**On the pressure required for a prescribed band gap of SiO2 (rutile)**

This study seeks the pressure that brings the band gap of SiO2 (rutile) to 5.26 eV, within 0.02 eV, by means of PBE calculations with CP2K. The crystal structures were relaxed beforehand with PBEsol. The set of settings at which runs were possible comprises 0, 2, 4 and 8 GPa and no others.

The first run, at 2 GPa, gives 5.37 eV. The value lies above the target. To establish the direction of change, a second run at 8 GPa is made, giving 5.67 eV. A linear estimate from the last two runs gives about -0.2 GPa. The nearest setting that can be used is 0 GPa, yielding 5.27 eV. This value lies within the tolerance, and the search therefore ends after three runs.